Among 11 crystals that contain nitrogen, one with a band gap of 3.563 eV, within 0.090 eV, is sought. The band gap is calculated for one candidate at a time at the PBEsol level with GPAW. The crystal structures had been relaxed beforehand with LDA.

The following table gives the mean atomic mass of each candidate, which is known in advance.

| candidate | mean atomic mass (u) |
|---|---|
| RbGaCuN2 (P-4m2) | 49.35 |
| ScInN2 (Pmmn) | 46.95 |
| InBi2N3 (P-3m1) | 95.80 |
| HfSi2N4 (R3m) | 41.53 |
| AgNO3 (R-3c) | 33.97 |
| Al2GaInN4 (P-42m) | 36.82 |
| Mg2SiGeN4 (Pc) | 25.67 |
| Hf3Ti2MoN6 (P-62m) | 67.60 |
| Sc2AlIn3N6 (P31m) | 45.45 |
| TaMo3N2 (C2/m) | 82.80 |
| WN (P6_3mc) | 98.92 |

Among crystals that contain nitrogen, a smaller band gap has mostly been found together with a higher mean atomic mass in earlier work. The selection is guided accordingly. The first candidate, InBi2N3, yields a band gap of 0.000 eV. Since this result is too low, a crystal with a lower mean atomic mass is selected next: Mg2SiGeN4, with 25.67 u, which gives 3.617 eV. With this value, the target of 3.563 eV is reached, and this crystal was taken as the answer after two runs.